Target strain normal to the plane of CoNi3 (Cmmm): determination of the biaxial strain in the (001) plane

At which biaxial strain in the (001) plane does the strain normal to the plane of CoNi3 (Cmmm) reach −0.700 %, within 0.100 %? Calculations with MACE-MPA-0 in MACE answer this. Runs can be performed at -2, -1, +1 and +2 % and at no other setting.

The search begins at +2 %, giving −1.208 %. With the value too low and given that a crystal that is stretched in a plane usually gets thinner across it, the next run uses −1 %. It gives 0.747 %. A straight line through the last two runs reaches the target at about +1.2 %. The nearest available setting, +1 %, gives −0.646 %. The target −0.700 % is met within the tolerance, which ends the search after three runs.